For AlAs (zinc blende), the pressure is varied until the volume per atom equals 21.0 Å³ within 0.4 Å³. Each run is a PBE calculation in the unnamed plane-wave code. Runs are available only at the following settings: -2, -1, 0, 1.8, 4.2, 9, 18, 30, 45 and 60 GPa.

The first run, at 0 GPa, gives 23.5 Å³.

Value so far: too high. Known behaviour: pressure lowers the volume per atom. Next setting: 1.8 GPa, result 22.9 Å³.

Drawing a straight line through the last two points puts the target near 7.5 GPa. The run at 9 GPa, the closest available setting, gives 21.1 Å³.

This is within tolerance of the target, and the search ends.